Finding the share of Na replaced by Ag at which NaInS2 (R-3m) reaches a target density

We want the share of Na replaced by Ag at which NaInS2 (R-3m) has a density of 4.029 g/cm³. A tolerance of 0.100 g/cm³ is allowed. The runs use PBEsol in Quantum ESPRESSO. Runs are possible only at 0, 33.3, 66.7 and 100 %.

We start at 66.7 %. The result is 5.477 g/cm³. This is too high. One run does not show which way to go. So a second run is made at 100 %. It gives 6.221 g/cm³. From the last two runs, a linear estimate gives about 2 %. The closest setting we can use is 0 %. This gives 4.045 g/cm³. This meets the target of 4.029 g/cm³. The search took three runs.